## Selecting from crystals of space group Cm that contain nitrogen by their band gaps

The task is to find, among 8 crystals of space group Cm that contain nitrogen, one whose band gap is 1.9 eV within 0.1 eV. Candidates are calculated one by one with AM05, using SIESTA. Relaxation of the crystal structures had been carried out with PBEsol before the present calculations.

The following table gives the mean atomic mass, known already, for all candidates.

```
candidate      mean atomic mass (u)
B2PN                          16.65
Al2GaInN4                     36.82
YSc3GaN5                      36.35
Zr3Hf5N8                      79.89
ScAl2GaN4                     28.08
YAl2GaN4                      33.58
Al2Ga3InAs4N2                 58.80
AlGa2N3                       34.74
```

Previous results for crystals of space group Cm that contain nitrogen indicate that a higher mean atomic mass mostly comes with a smaller band gap. Candidates are chosen with this in mind. The search starts with ScAl2GaN4. Its band gap is 3.1 eV. The result lies above the target. The next candidate therefore has a higher mean atomic mass, namely Al2Ga3InAs4N2 at 58.80 u, and gives 0.8 eV. The linear estimate from the last two results is a mean atomic mass of about 44.11 u. Closest to this among those left is Al2GaInN4 at 36.82 u, giving 1.8 eV. This crystal is the one sought, and the search ends after three runs.